# Searching over the share of Hf replaced by Zr for a wanted electron affinity of Hf2TeSe2S (single layer)

At which share of Hf replaced by Zr does the electron affinity of Hf2TeSe2S (single layer) reach 4.969 eV, within 0.008 eV? We answer this with calculations using r2SCAN+rVV10 in VASP 6.6.1. These calculations start from structures relaxed with r2SCAN. Settings in between cannot be run. The allowed settings are 0, 25, 50, 75 and 100 %.

The first run is at 75 %. It gives 4.993 eV. The value is too high. To find the direction, we try 25 %. This gives 4.898 eV. The results at 25 % and 75 % lie on either side of the target. A run at 50 %, between them, gives 4.955 eV. The settings 50 % and 75 % are neighbours. The target of 4.969 eV lies between their results. Neither result is within the tolerance. The closer one is 50 %, with 4.955 eV. A straight line between the two results reaches 4.969 eV at about 59 %.